Which of these 11 crystals that contain caesium has a mean nearest-neighbour distance of 2.80 Å, within 0.06 Å? We find out by calculating one candidate after another with PET-MAD-S 1.6 in UPET 0.3.1. The table lists the known mean atomic mass of each candidate.

```
candidate      structure  mean atomic mass (u)
CsNaGeH6           F-43m                    26
Cs2LiBi             Cmcm                   120
CsPbIBr2            Pmmm                   125
CsRbBr2             R-3m                    95
Cs2CdPbF6           R-3m                    70
CsRbPtI6           F-43m                   131
Cs2SnPbBr2Cl4     I4/mmm                    89
CsKH2F4             I422                    31
Cs2LiGaF6          P-3m1                    46
Cs2KAgF6           Fm-3m                    53
Cs2AuSbCl6        P4/mmm                    80
```

Among crystals that contain caesium, a higher mean atomic mass has mostly gone with a larger mean nearest-neighbour distance in earlier results, so the search uses that. We start with CsRbBr2, which gives 3.53 Å. Since that is too high, we pick a crystal with a lower mean atomic mass, namely Cs2KAgF6 at 53 u. It gives 2.38 Å. On a straight line through the last two points, the target needs a mean atomic mass of roughly 68 u. Nearest among those left: Cs2CdPbF6, at 70 u. It gives 2.47 Å. Too low. So next a crystal with a higher mean atomic mass: Cs2SnPbBr2Cl4, whose mean atomic mass is 89 u. It gives 3.06 Å. A straight line through the last two results puts the target at a mean atomic mass of about 81 u. Of the candidates left, Cs2AuSbCl6 comes nearest, at 80 u, and gives 2.81 Å. This is the crystal that was sought, with a value matching 2.80 Å.